Finding the strain along [010] under uniaxial stress that gives SiC (Imm2) a target mean nearest-neighbour distance

We want the strain along [010] under uniaxial stress at which SiC (Imm2) has a mean nearest-neighbour distance of 1.744 Å, to within 0.001 Å. The runs use PBEsol in GPAW. The available settings are -1.5, -0.75, 0, +0.75 and +1.5 %. There are no runs at any other setting.

At 0 %, the result is 1.741 Å.

We know that stretching a crystal usually moves its atoms apart. With the current value too low, that points to +0.75 %, and the run there gives 1.744 Å.

That is close enough to 1.744 Å, within the tolerance, so the search ends after two runs.